**Finding the share of Cl replaced by Br that gives BeCl2 (Ibam) a chosen mean nearest-neighbour distance**

This page records a search for the share of Cl replaced by Br at which the mean nearest-neighbour distance of BeCl2 (Ibam) comes to 2.05 Å, with a tolerance of 0.01 Å. All runs use r2SCAN+D3(BJ) in VASP. The runs are restricted to 0, 25, 50, 75 and 100 %. No other settings can be used.

Starting at 0 %, the result is 2.03 Å. The first setting tried sits at the edge of the range, and the result was too low. Only settings on one side are left to try. 50 % comes next and yields 2.08 Å. Drawing a straight line through the last two results puts the target at roughly 20 %. We therefore run at 25 %, the closest setting available, and get 2.05 Å. The result lies within the tolerance, which ends the search after three runs.